Among 15 crystals that contain vanadium, the goal is a mean nearest-neighbour distance of 2.526 Å, within 0.030 Å. Candidates are calculated individually with PBEsol using VASP 6.6.1. Each candidate's mean atomic mass is known beforehand and shown below.

```
candidate,mean atomic mass (u)
HfV4N5 (I4/m),45
V3Al3P8 (R3),34
VMnPb3O8 (R3m),66
V4Co4SiGe3 (P-43m),57
V3Te2Se (P-6m2),81
HfNbV2O8 (Pmmm),42
VFeNi6 (Fm-3m),57
NbVFe2Sb2 (P-4m2),83
LaVN2 (P4/mmm),54
VMnInB2 (C2/m),48
TiNbV2O8 (P2/m),31
VGaO4 (P2/c),31
TiVO4 (P2_1/m),27
TaV (P-3m1),116
VNi2Pd3SiGe2 (Pm),73
```

Among crystals that contain vanadium, the earlier results show a trend: a higher mean atomic mass mostly comes with a larger mean nearest-neighbour distance. This tells us where to look.

The first candidate is TaV, with a mean nearest-neighbour distance of 2.613 Å. Too high, so the next choice is NbVFe2Sb2, whose mean atomic mass is lower at 83 u. The result is 2.511 Å. With this result the crystal counts as a match for 2.526 Å, and no further candidates need to be checked.